Screening crystals that contain strontium for one particular density

Which of 11 crystals that contain strontium has a density of 7.48 g/cm³, within 0.10 g/cm³? The density is calculated with MACE-MPA-0 in MACE, one candidate at a time.

For every candidate, the mean atomic mass is already known:

```json
[
  {"candidate": "SrCaPb2O6 (P4/mmm)", "mean atomic mass (u)": 63.8},
  {"candidate": "BaSrZr2O6 (P4/mmm)", "mean atomic mass (u)": 50.3},
  {"candidate": "BaSr2Ti3O9 (Cmmm)", "mean atomic mass (u)": 40.0},
  {"candidate": "SrNiCuAs2 (I-4m2)", "mean atomic mass (u)": 71.9},
  {"candidate": "SrLi4N2 (I4_1/amd)", "mean atomic mass (u)": 20.5},
  {"candidate": "SrNb2O6 (P4/mmm)", "mean atomic mass (u)": 41.0},
  {"candidate": "SrBi2O6 (P-31m)", "mean atomic mass (u)": 66.8},
  {"candidate": "SrZrNbPbO6 (I-4)", "mean atomic mass (u)": 57.5},
  {"candidate": "SrCaNb2O6 (P4/mmm)", "mean atomic mass (u)": 41.0},
  {"candidate": "NaSrTa2O6 (Cmmm)", "mean atomic mass (u)": 56.9},
  {"candidate": "SrMnPb2 (I4/mmm)", "mean atomic mass (u)": 139.2}
]
```

In earlier results for crystals that contain strontium, those with a higher mean atomic mass mostly had a higher density. This rule shapes which candidate comes next.

1. The first calculation is for SrCaPb2O6. It yields 6.84 g/cm³.
2. The result is too low. The next pick is SrNiCuAs2, with a higher mean atomic mass of 71.9 u. It returns 6.45 g/cm³.
3. The result for SrNiCuAs2 moved away from the target, against the rule of thumb. So the mean atomic mass is not all that counts. The search goes on. Since the result falls short of the target, we moved to a higher mean atomic mass and calculated SrMnPb2 (139.2 u), obtaining 7.54 g/cm³.

That result is close enough to the target of 7.48 g/cm³. The search ends with this crystal.